## Progress on a search of crystals that contain indium by minimum direct gap

This search covers 13 crystals that contain indium. The aim is a minimum direct gap of 1.48 eV, with a tolerance of 0.06 eV, and the minimum direct gap is computed with PBE in GPAW 26.7.0 for one candidate at a time. We did not relax the structures with the same method. They had been relaxed with PBEsol before these calculations. To guide the choice, the table gives the mean atomic mass of every candidate, which we already have.

```
candidate,mean atomic mass (u)
AlIn3As2P2 (Pm),73
AlGa2In2P5 (Cm),55
AlIn3N4 (Cm),53
Al2InF9 (P4/mmm),28
Al2Ga3InN6 (P3m1),38
ScInSe3 (P6_3/mmc),79
Al2InP3 (P3m1),44
GaInO3 (R3),47
In4GeO8 (C2/m),51
ScIn2N3 (Cmc2_1),53
MgTiIn2N4 (P-6m2),45
AlIn3O6 (R32),47
InAgPt3O8 (R3m),72
```

For crystals that contain indium, previous results suggest that the mean atomic mass and the minimum direct gap tend to move in opposite directions: a higher mean atomic mass mostly means a smaller minimum direct gap. The search makes use of this.

The search begins with Al2InF9, with a minimum direct gap of 5.26 eV. Too high. We therefore moved to a higher mean atomic mass and took InAgPt3O8, with 72 u. It yields 0.77 eV. The result is below the target, which points to a crystal with a lower mean atomic mass. Next is AlGa2In2P5 (55 u), giving 1.48 eV. The result lies close enough to 1.48 eV, which makes this crystal the one we wanted. The search ended after three runs.